The goal here is to find the pressure at which HfNb3N4 (R-3m) has a density of 9.964 g/cm³, within 0.010 g/cm³. We answer this with PET-MAD-S 1.6, using UPET 0.3.1. The runs can only be made at the following settings: 0, 2, 4, 6 and 8 GPa.

The first run, at 0 GPa, gives 9.674 g/cm³. At this point the value is too low. It is known that pressure raises the density, so the search moves to 4 GPa. The result there is 9.827 g/cm³. A straight line through the last two runs reaches the target at about 7.6 GPa. The nearest available setting is 8 GPa, which gives 9.968 g/cm³. This is within the tolerance, so the search ends after three runs.

All runs described so far are summarised below, in the order in which they were performed.

```
pressure (GPa)  density (g/cm³)
0                         9.674
4                         9.827
8                         9.968
```